Calculations with PBE in VASP determine the maximum atomic spin moment of 12 films that contain chromium, one at a time, until one comes to 3.311 μB, within 0.070 μB. Earlier calculations give the mean nearest-neighbour distance for every candidate, as listed below.

```
candidate	crystal structure	film	mean nearest-neighbour distance (Å)
CrSe(10-10)	NiAs type	9.8 Å	2.63
CrMoSiGe(001)	P2_1	9.7 Å	2.45
CrMo2Sn6(0001)	–	7 Å, Mo at the surface	2.83
CrO2(100)	P4_2/mnm	8.9 Å	1.84
CrSb(11-20)	NiAs type	6.0 Å	2.69
YCrO3(100)	Pnma	5.6 Å	1.97
CrAgO2(10-10)	R-3m	5.2 Å	1.92
VCrO4(110)	I4_1md	9.1 Å	1.80
CrNiTe2(010)	Imm2	5.7 Å	2.65
VCrNi4(010)	–	7 Å, Cr at the surface	2.46
NbCr3C4(100)	C2/m	4.8 Å	1.89
Li2CrO3(001)	C2/c	4.7 Å	1.84
```

Earlier results for films that contain chromium show that those with a larger mean nearest-neighbour distance mostly have a larger maximum atomic spin moment. This trend guided the choice of candidates.

1. The first candidate is CrMoSiGe(001), with a maximum atomic spin moment of 1.845 μB.
2. The target lies above this value, so CrMo2Sn6(0001), at a larger mean nearest-neighbour distance of 2.83 Å, is calculated next: 3.383 μB.
3. A linear estimate from the last two results gives a mean nearest-neighbour distance of about 2.81 Å. Of the remaining candidates, CrSb(11-20) (2.69 Å) is closest. It yields 3.353 μB.

This crystal meets the target of 3.311 μB, so the search stops here.